Target volume per atom of AlGa4InP6 (R3): search over the biaxial strain in the (0001) plane

The biaxial strain in the (0001) plane is varied until the volume per atom of AlGa4InP6 (R3) lies within 0.070 Å³ of 21.646 Å³. The volume per atom is obtained with PBEsol in VASP. Only the settings -2, -1, 0, +1 and +2 % are available for calculation.

The search starts at 0 %, which gives 20.948 Å³.

The search has so far given a value that is too low. We used the fact that stretching a crystal usually gives it more volume to choose the next setting. That setting is +2 %. The result is 21.632 Å³.

This result matches the target of 21.646 Å³ within the tolerance. The search ends here, after two runs.